Here is our question. Which of 10 crystals of three elements has a minimum direct gap of 0.928 eV, within 0.080 eV? We calculate the minimum direct gap for one candidate at a time, using r2SCAN+SOC in the unnamed code.

Here is a table of the volume per atom for all candidates. The values come from earlier calculations.

| candidate | volume per atom (Å³) |
|---|---|
| GaAlN2 (P4/mmm) | 8.834 |
| ZnCd2Se3 (P3m1) | 26.728 |
| ZnCd2S3 (P3m1) | 23.357 |
| TlAgS (Pnma) | 24.215 |
| ZnCd2Te3 (P3m1) | 32.982 |
| GaAlAs2 (P3m1) | 22.828 |
| HfGeO4 (I4_1/a) | 10.322 |
| Hf3GeO8 (P-4m2) | 10.858 |
| Al5InP6 (C222) | 21.312 |
| Cs2SnBr6 (Fm-3m) | 36.822 |

Earlier results for crystals of three elements show a trend. Those with a larger volume per atom mostly have a smaller minimum direct gap. We use this to guide our choice.

1. The search starts at ZnCd2S3. There the minimum direct gap is 1.679 eV.
2. The value lies above the target. The next candidate should have a larger volume per atom. ZnCd2Se3 has 26.728 Å³, and it gives 0.999 eV.

That is a match. The crystal meets the target of 0.928 eV, and the search ends after two runs.